## The band gap of crystals of space group F-43m that contain phosphorus: a search for a given value

Which of 10 crystals of space group F-43m that contain phosphorus has a band gap of 1.6 eV, within 0.1 eV, is examined here with PBE in VASP, the band gap being calculated for one candidate at a time.

The mean atomic mass is already known for each candidate and is listed in the following table.

```
candidate  mean atomic mass (u)
Al2SbP                     51.7
Li5PO                      11.7
CuRu2P2I2                  83.1
GaAlP2                     39.7
Co2CuP2I2                  71.0
Ga8AsP7                    53.1
Ga2SbP                     73.0
CuIr2P2I2                 109.1
BaCaYPO6                   39.3
CuRh2P2I2                  83.6
```

For crystals of space group F-43m that contain phosphorus, it is known from earlier results that the band gap is mostly smaller where the mean atomic mass is higher. This relation served as a guide in the search.

For Co2CuP2I2, the first crystal calculated, the band gap comes out as 0.0 eV.

The result lies below the target. Accordingly, BaCaYPO6, whose mean atomic mass of 39.3 u is lower, is calculated next and gives 4.3 eV.

A linear estimate from the two most recent results suggests a mean atomic mass of roughly 59.2 u. The closest candidate left is Ga8AsP7, at 53.1 u, which yields 1.3 eV.

Linear estimation based on the previous two results points to a mean atomic mass of about 51.7 u. Accordingly, Al2SbP, with 51.7 u, is calculated next, giving 0.3 eV.

The result for Al2SbP moved away from the target, contrary to the rule of thumb, so the mean atomic mass alone does not decide the outcome. The search is nevertheless continued. To raise the result, a crystal with a lower mean atomic mass is selected: GaAlP2 (39.7 u). Its calculation yields 1.6 eV.

The candidate meeting the target is GaAlP2, with 1.6 eV.